The elastic constant C33 of 17 crystals of space group P-3m1 is calculated one candidate after another with MACE-MPA-0 in MACE, until one is within 20.0 GPa of 435.9 GPa.

The table below lists the volume per atom of each candidate, taken from earlier calculations.

```
candidate	volume per atom (Å³)
TiSiO4	20.577
MgCdSe2	22.496
AlAuS2	17.555
Fe5CoTe6	18.324
Cu2Ru3	14.387
ZrWN2	11.201
CdPb2Te3	33.018
Ba3Hf2SnO9	14.763
La2YScO6	16.756
AlGa3Cu4O8	11.158
Rb2KCr2AgO8	18.261
VCuS2	14.482
ZrTa2Ge3	18.625
Y3Sb2S	26.960
NbVN2	9.934
AlGaAg2O4	12.016
Lu2GaInO6	13.618
```

The choice was guided by earlier results for crystals of space group P-3m1, in which a larger volume per atom mostly comes with a lower elastic constant C33.

The first candidate is Cu2Ru3, with an elastic constant C33 of 291.4 GPa. The value is under the target. Next is NbVN2, whose volume per atom is smaller, at 9.934 Å³. The result is 564.8 GPa. A straight line through the last two results puts the target at a volume per atom of about 12.033 Å³. Of the candidates left, AlGaAg2O4 comes nearest, with 12.016 Å³, and it gives 439.3 GPa. This crystal is therefore the one that was looked for.